## Tuning the volume per atom of Al5GaP6 (P31m) by strain along [11-20] under uniaxial stress

At which strain along [11-20] under uniaxial stress does the volume per atom of Al5GaP6 (P31m) come to 20.933 Å³, within 0.010 Å³? We answer this with SevenNet-l3i5 calculations in SevenNet. Runs are available at -0.5, 0, +0.5 and +1 % and at no other setting.

The search begins at 0 %, which gives 20.858 Å³.

The value so far is too low. Since stretching a crystal usually gives it more volume, the search moves to +1 %, which gives 20.954 Å³.

With the target between the values at 0 % and +1 %, we try +0.5 %, between the two, and get 20.906 Å³.

Settings +0.5 % and +1 % are neighbours, and their results enclose the target of 20.933 Å³. Neither result lies within the tolerance, so the search stops without a match. The nearest result belongs to +1 % (20.954 Å³), and a straight line between the two reaches 20.933 Å³ at roughly +0.78 %.

All runs described so far appear below, listed in the order of execution.

| strain (%) | volume per atom (Å³) |
|---|---|
| 0 | 20.858 |
| 1 | 20.954 |
| 0.5 | 20.906 |